Searching crystals of space group I4/m for a wanted density

We're looking through 12 crystals of space group I4/m for a density of 9.3 g/cm³, with a tolerance of 0.2 g/cm³. The density of each candidate is calculated with PBE in GPAW as we go. Here is the mean atomic mass of each candidate, which is already known:

```
candidate  mean atomic mass (u)
Sr2TiPbO6                  52.6
Ta4C5                      87.1
Ca2ScNbO6                  31.4
Sr2NiIrO6                  52.2
Sr2TiMoS6                  51.1
Ti5Te4                     83.3
Sr2HfRuO6                  55.1
Sr2TiRuS6                  51.7
Sn4O5                      61.6
PbTiO3                     60.6
Ni4Mo                      66.1
Li4NbO4                    20.5
```

Earlier results for crystals of space group I4/m show that those with a higher mean atomic mass mostly have a higher density, so we use that to choose. First up is Sr2NiIrO6, at 7.0 g/cm³. This undershoots. The search turns to Ni4Mo, whose mean atomic mass is higher at 66.1 u. The result is 9.4 g/cm³. Here we have it: this crystal is the one we wanted.